The aim was to find the biaxial strain in the (001) plane at which Ti3Mo (Fm-3m) has a volume per atom of 16.65 Å³, to within 0.01 Å³, using PBE calculations in GPAW. The available runs are restricted to 0, +0.75, +1.5 and +2.25 %, and intermediate settings were not computed.

At 0 %, the starting point, the result is 16.57 Å³. It is known that stretching a crystal usually gives it more volume. As the value so far is too low, the search turned to +0.75 %, where the result was 16.65 Å³. The result falls within the tolerance, so no further runs are needed. In total the search took two runs.